Among 10 crystals of space group I-4, one is sought whose minimum direct gap equals 2.577 eV, to within 0.100 eV. Candidates are calculated one after another with LDA, using GPAW 26.7.0. The atomic positions and cell shapes were taken from earlier relaxations carried out with PBEsol.

The table below gives the mean atomic mass, known in advance, for every candidate.

| candidate | mean atomic mass (u) |
|---|---|
| NaLi3H8N4 | 6.7 |
| SiGeO4 | 27.5 |
| BeSeO4 | 25.3 |
| BaSrHfTiO6 | 54.7 |
| MgAg2SiTe4 | 97.3 |
| MgGaInTe4 | 102.7 |
| GaInHgTe4 | 127.9 |
| WMoPb2O8 | 68.5 |
| Ga4InP5 | 54.9 |
| Mg5Te4Se | 71.1 |

The choice of candidates rests on earlier findings for crystals of space group I-4, according to which their mean atomic masses and minimum direct gaps mostly vary in opposite directions.

The first candidate is Ga4InP5, and its minimum direct gap comes out at 1.436 eV. As the result is too low, BeSeO4 is chosen next, its mean atomic mass of 25.3 u being lower. It produces 4.417 eV. According to a straight line through the two most recent results, the target corresponds to a mean atomic mass of about 43.6 u. The candidate closest to this value is BaSrHfTiO6, with 54.7 u, and it produces 2.522 eV. This crystal thus satisfies the condition of the search, which ends here.